# Indium-doped crystals: picking a crystal with the desired change in volume per atom

The question is which of these 13 indium-doped crystals has a change in volume per atom of 0.8 %, within 0.1 %. The change in volume per atom is calculated with HSE06 in the unnamed plane-wave code, one candidate at a time. The table lists the distance to the site's neighbours for each candidate, as obtained in earlier calculations.

| candidate | crystal structure | defect | mean distance to neighbours (Å) |
|---|---|---|---|
| Mg2PN3 | Cmc2_1 | In-doped, cell of 48 atoms | 2.312 |
| CoPtO2 | R-3m | In-doped, cell of 28 atoms | 2.084 |
| MgAg2SnTe4 | I-42m | In-doped, cell of 40 atoms | 2.844 |
| CdP2 | Pna2_1 | In-doped, cell of 24 atoms | 2.616 |
| BaSi2 | P4_332 | In-doped, cell of 24 atoms | 2.639 |
| ZnCu2GeS4 | Pmn2_1 | In-doped, cell of 32 atoms | 2.446 |
| AgGaS2 | I-42d | In-doped, cell of 32 atoms | 2.460 |
| Ta2O5 | C2/c | In-doped, cell of 28 atoms | 2.123 |
| Ir5Sn7 | I4mm | In-doped, cell of 36 atoms | 2.778 |
| MnAl12 | Im-3 | In-doped, cell of 26 atoms | 2.856 |
| IrSn2 | fluorite | In-doped, cell of 24 atoms | 2.787 |
| Ti3AlC | Pm-3m | In-doped, cell of 35 atoms | 2.991 |
| MgPb5Se4S2 | C2/m | In-doped, cell of 48 atoms | 3.014 |

The choice follows a trend seen in earlier results for indium-doped crystals: those with a larger distance to the site's neighbours mostly have a smaller change in volume per atom. I started with In-doped AgGaS2 and got a change in volume per atom of 1.7 %. The last result lies above the target. Going to a larger distance to the site's neighbours, the choice is In-doped BaSi2 with 2.639 Å, giving 2.6 %. Against the rule of thumb, In-doped BaSi2 took the value further from the target. Clearly the distance to the site's neighbours does not decide everything, and the search continues. To bring the value down, the next candidate has a larger distance to the site's neighbours: In-doped Ti3AlC (2.991 Å). The result is 0.6 %. The result is below the target, so I moved to a crystal with a smaller distance to the site's neighbours, namely In-doped MgAg2SnTe4 at 2.844 Å. It gives 0.8 %. With 0.8 %, In-doped MgAg2SnTe4 meets the target, reached in four runs.